Which of 11 crystals of space group R-3m that contain sulfur has a mean nearest-neighbour distance of 2.519 Å? A deviation of up to 0.030 Å is accepted. The mean nearest-neighbour distance is computed with PBEsol in Quantum ESPRESSO, for one crystal after another. The table below gives the known mean atomic mass of each candidate.

| candidate | mean atomic mass (u) |
|---|---|
| Pb2SeS | 131.36 |
| Pb5Se4S | 138.39 |
| KScS2 | 37.04 |
| AuIrS2 | 113.33 |
| Ge2SeS | 64.07 |
| Ge2Sn2Se3S | 81.46 |
| Ca2SeS | 47.80 |
| ScInS2 | 55.97 |
| NaVS2 | 34.51 |
| NaCrS2 | 34.78 |
| Cs2ZnS2O6 | 44.66 |

In earlier results for crystals of space group R-3m that contain sulfur, the mean atomic mass and the mean nearest-neighbour distance mostly rise together. Candidates with a higher mean atomic mass are therefore expected to have a larger mean nearest-neighbour distance. This guides the choice. Candidate one is Ca2SeS. It yields 2.857 Å. Since the value is too high, the next crystal needs a lower mean atomic mass. NaVS2 has a mean atomic mass of 34.51 u. Its calculated value is 2.520 Å. This crystal meets the tolerance. The search among candidates is complete.